### Searching among crystals of space group P2/m that contain sulfur for a given lattice parameter b

The question is which of 11 crystals of space group P2/m that contain sulfur has a lattice parameter b of 3.5633 Å to within 0.0100 Å. The lattice parameter b is obtained candidate by candidate from SevenNet-0+D3(BJ) calculations in SevenNet. The table below gives the mean atomic mass of each candidate, which is already known.

\begin{tabular}{lr}
\hline
candidate & mean atomic mass (u) \\
\hline
HfSeS & 96.5 \\
HfTiS4 & 59.1 \\
HfSnSe2S2 & 86.5 \\
HfPtS4 & 83.6 \\
ZrSnS4 & 56.4 \\
ZrHf2TiS8 & 62.7 \\
In4Se3S3 & 79.2 \\
PtSnS4 & 73.7 \\
Bi4Te4SeS & 145.7 \\
ZrHfS4 & 66.3 \\
Hf3TiS8 & 70.0 \\
\hline
\end{tabular}

To decide which candidate to try, we rely on earlier results for crystals of space group P2/m that contain sulfur, in which those with a higher mean atomic mass mostly also have a larger lattice parameter b. Beginning with HfSnSe2S2, we find a lattice parameter b of 3.7441 Å. The value is too high. A lower mean atomic mass should help, so we take ZrHfS4, whose mean atomic mass is 66.3 u, and obtain 3.6242 Å. That is too high, so the next candidate should have a lower mean atomic mass: HfTiS4, with 59.1 u, which gives 3.4975 Å. Taking the last two results as points on a straight line places the target at a mean atomic mass near 62.8 u. With 62.7 u, ZrHf2TiS8 is the nearest remaining candidate. It gives 3.5662 Å. This crystal satisfies the target of 3.5633 Å, which ends the search.